The aim is to find the pressure at which the minimum direct gap of ZnCdTe2 (R3m) reaches 0.751 eV, within 0.007 eV. This is determined by a series of PBE calculations in VASP 6.6.1. Calculations are available only at the following settings: 0, 0.5, 1 and 2 GPa.

Starting at 0 GPa, one obtains 0.617 eV. The first run lay at the limit of the available settings, and its value is too low. Of the settings left, 1 GPa is taken next. The result is 0.689 eV. Drawing a straight line through the two most recent points, one expects the target at roughly 1.86 GPa. The run at 2 GPa, the nearest available setting, gives 0.754 eV. The target of 0.751 eV is thereby met within the tolerance, and the search stops here.